Search across crystals that contain cadmium for a given band gap

Among 14 crystals that contain cadmium, we look for one whose band gap lies within 0.1 eV of 2.0 eV. The calculations use GPAW at the HSE06@PBE level, one candidate at a time. The crystal structures were relaxed beforehand with PBE.

For all candidates, the mean atomic mass is available in advance:

| candidate | structure | mean atomic mass (u) |
|---|---|---|
| CdSnO2 | Pm | 66 |
| CdCO3 | R-3c | 34 |
| Cd4TeSe2S | Pmm2 | 96 |
| MgCd3S4 | P-43m | 61 |
| GaInCdSe4 | I-4 | 88 |
| Mg3CdO4 | P3m1 | 31 |
| ZnCd2SeS2 | Imm2 | 72 |
| BeCdSn2P4 | I-4 | 60 |
| CaZn6CdS8 | P-42m | 50 |
| Ca2MgCdO4 | P3m1 | 35 |
| CdPbTe2 | R3m | 144 |
| MgCdO2 | P4/mmm | 42 |
| MgZn3Cd2O6 | C222 | 45 |
| CdSn2O3 | Cm | 66 |

Among crystals that contain cadmium, a higher mean atomic mass has mostly gone with a smaller band gap in earlier results. The search uses this to decide which candidate to try.

For the first candidate, Mg3CdO4, the result is 2.6 eV.

Too high. The next choice is MgZn3Cd2O6, whose mean atomic mass of 45 u is higher, and it yields 2.0 eV.

The value is close enough to 2.0 eV, so this is the crystal required.